Among 9 films with (10-10) faces, we look for one with an electron affinity of 1.464 eV, to within 0.100 eV. Candidates are calculated one after another with HSE06 in VASP. The geometries come from an earlier relaxation with PBE.

Earlier calculations give the band gap for each candidate, as listed below.

| candidate | crystal structure | film | band gap (eV) |
|---|---|---|---|
| Li3Bi(10-10) | P6_3/mmc | 8.3 Å | 0.4 |
| Si(10-10) | R-3 | 8.9 Å, H-capped | 1.4 |
| Pb4SeS3(10-10) | R-3m | 6.2 Å | 0.8 |
| ZnSe(10-10) | wurtzite | 10.5 Å | 2.7 |
| LiCl(10-10) | wurtzite | 6.8 Å | 7.1 |
| Cd2SeS(10-10) | – | 8 Å, S at the surface | 2.4 |
| Hg2SeS(10-10) | P6_3mc | 7.5 Å | 1.1 |
| SiC(10-10) | P6_3mc | 10.7 Å, H-capped | 3.6 |
| ZnO(10-10) | wurtzite | 11.4 Å | 2.4 |

The choice is guided by earlier results for films with (10-10) faces: in these, a larger band gap mostly comes with a smaller electron affinity. We start with Si(10-10). The result is 3.644 eV. Too high. Next is a crystal with a larger band gap, namely SiC(10-10) (3.6 eV), which gives 2.048 eV. The last result is too high, so the next candidate has a larger band gap: LiCl(10-10), with 7.1 eV. It gives 1.472 eV. With 1.472 eV, LiCl(10-10) fulfils the condition after three runs.